This search looks for the strain along [0001] under uniaxial stress that gives BaTiO3 (R3m) a band gap of 2.06 eV ± 0.02 eV. The runs are made with PBEsol in VASP 6.6.1. Runs are possible only at -3, -1.5, 0, +1.5 and +3 %.

The first run, at 0 %, gives 2.28 eV.

The value is above the target. With one point the direction is unknown. A second run at +1.5 % gives 2.39 eV.

A straight line through the last two runs reaches the target near −3.0 %. The nearest available setting is −3 %, which gives 2.07 eV.

This is within the tolerance. The search ends.